For MgS (rock salt), the volume per atom is to be brought to 17.0 Å³, within 0.1 Å³, by varying the biaxial strain in the (001) plane. Calculations with PET-OMAD-S in UPET supply the values. Only the settings -3, -1.5, 0, +1.5 and +3 % can be computed.

A first calculation at 0 % yields 17.4 Å³. So far the result is too high. It is known that stretching a crystal usually gives it more volume. The search therefore moves to -1.5 %, which gives 17.0 Å³. This meets the tolerance. The search is complete.